### Setting the volume per atom of TiSi2 (Fddd) by adjusting the strain along [001] under uniaxial stress

Using PBE in VASP 6.6.1, we look for the strain along [001] under uniaxial stress that brings the volume per atom of TiSi2 (Fddd) to 14.07 Å³, within 0.01 Å³. Only the settings -1.5, -1, -0.5 and 0 % are available for runs.

A first calculation at 0 % yields 14.17 Å³.

So far the result is too high, and we know that stretching a crystal usually gives it more volume. That points to −1 % as the next setting. It gives 14.07 Å³.

That is within the tolerance, and the search is complete.